Using VASP at the PBE level, we searched for the strain along [001] under uniaxial stress giving TlCl (rock salt) a mean nearest-neighbour distance of 3.249 Å, within 0.001 Å. Calculations can only be run at the following settings: 0, +0.75, +1.5 and +2.25 %.

Starting at 0 %, we obtain 3.263 Å. Starting from an extreme setting gave a value above the target. That leaves only the settings on one side, and +1.5 % comes next, at 3.254 Å. Linearly, the target should lie near +2.33 %. The closest setting available is +2.25 %, and it gives 3.250 Å. That meets the tolerance, and the search finishes after three runs.

The table below summarises each run in turn, in the order carried out.

```json
[
  {"strain (%)": 0, "mean nearest-neighbour distance (Å)": 3.263},
  {"strain (%)": 1.5, "mean nearest-neighbour distance (Å)": 3.254},
  {"strain (%)": 2.25, "mean nearest-neighbour distance (Å)": 3.250}
]
```